Screening crystals of space group P4/mmm for a wanted shear modulus

Which of these 9 crystals of space group P4/mmm has a shear modulus of 61.3 GPa, give or take 0.5 GPa? We go through them one by one, computing the shear modulus with SevenNet-l3i5 in SevenNet 0.13.0.

From earlier calculations we already know the formation energy of each candidate, which is listed here:

| candidate | formation energy (eV/atom) |
|---|---|
| CaSnPb2 | −0.33 |
| BaSr2Hf3O9 | −3.37 |
| NbAlRu2 | −0.54 |
| NbSnPb2O6 | −1.64 |
| BaCaZr2O6 | −3.15 |
| Co2NiCu3 | 0.10 |
| TiAlBi2O6 | −1.98 |
| BaCaNb2O6 | −2.71 |
| Cr2CN | −0.21 |

What guides the choice is a trend in earlier results for crystals of space group P4/mmm: where the formation energy is higher, the shear modulus is mostly lower.

The first candidate is NbSnPb2O6, with a shear modulus of 57.5 GPa.

Since that is too low, TiAlBi2O6, with a lower formation energy of −1.98 eV/atom, is next. Result: 61.5 GPa.

So the search stops here, since this crystal is the one we were after, found after two runs.